Searching crystals that contain germanium for a target minimum direct gap

Using GLLB-SC in GPAW, we go through 11 crystals that contain germanium one by one, looking for a minimum direct gap of 2.9 eV within 0.3 eV. The crystal structures used here had been relaxed beforehand with PBEsol. The following table gives the known mean atomic mass of each candidate.

\begin{tabular}{lr}
\hline
candidate & mean atomic mass (u) \\
\hline
Si5Ge (C2/m) & 35.51 \\
Si2GeC3 (P6\_3mc) & 27.47 \\
Ge3Sn3N8 (R-3m) & 49.01 \\
ZrGe3O8 (C222) & 36.43 \\
SiGeO4 (C222\_1) & 27.45 \\
Zn4SiGeO8 (I-4) & 35.02 \\
ZrSi4GeN8 (F-43m) & 27.73 \\
HfGe3O8 (Immm) & 43.70 \\
GeSnTeS (R3m) & 87.75 \\
Si3GeO8 (P-4) & 23.74 \\
GeSn2Te2S (P3m1) & 99.55 \\
\hline
\end{tabular}

In earlier results for crystals that contain germanium, the ones whose mean atomic mass is higher mostly have a minimum direct gap that is smaller, so the mean atomic mass is a useful guide here. First up is Zn4SiGeO8, with a minimum direct gap of 4.8 eV. The value lies above the target, and Ge3Sn3N8, whose mean atomic mass of 49.01 u is higher, is tried next. The result is 2.0 eV. A straight line through the last two results puts the target at a mean atomic mass of about 44.51 u. Of the candidates left, HfGe3O8 comes nearest (43.70 u), and it gives 3.6 eV. No candidate left to try has a mean atomic mass between 43.70 u and 49.01 u, which is where the results so far and the search rule place the wanted crystal. The search therefore ends without finding it. For reference, the closest value was 3.6 eV, for HfGe3O8.